We search 9 crystals of three elements for a linear thermal expansion coefficient at 300 K of 21 ×10⁻⁶/K, within 1 ×10⁻⁶/K, calculating one candidate at a time with PBEsol in Quantum ESPRESSO. Previous calculations supply the shear modulus for all candidates, which the table shows.

```
candidate     structure  shear modulus (GPa)
Al2AsP             P3m1                 41.1
Zn2SO             P-4m2                 35.1
RuWSi      half-Heusler                 86.1
Sn3PbSe4          Pm-3m                 30.3
Sr2SeS           P4/mmm                 31.7
NaLiS            P4/nmm                 25.0
AlBAs2              R3m                 59.9
Y2AgAu          Heusler                 32.6
KNbS2          P6_3/mmc                 50.5
```

Among crystals of three elements, a higher shear modulus mostly goes with a smaller linear thermal expansion coefficient at 300 K, according to earlier results. This guides our next pick. We start with Sr2SeS, whose linear thermal expansion coefficient at 300 K comes out at 14 ×10⁻⁶/K. The value is too low. Next comes NaLiS, whose shear modulus of 25.0 GPa is lower, and it gives 28 ×10⁻⁶/K. A straight line through the last two results puts the target at a shear modulus of about 28.3 GPa. Of the candidates left, Sn3PbSe4 comes nearest (30.3 GPa), and it gives 23 ×10⁻⁶/K. After three runs, we stop the search. The rule and the results point to a shear modulus between 30.3 GPa and 31.7 GPa, and no candidate we have not yet tried lies in that window. Sn3PbSe4 comes closest, with 23 ×10⁻⁶/K.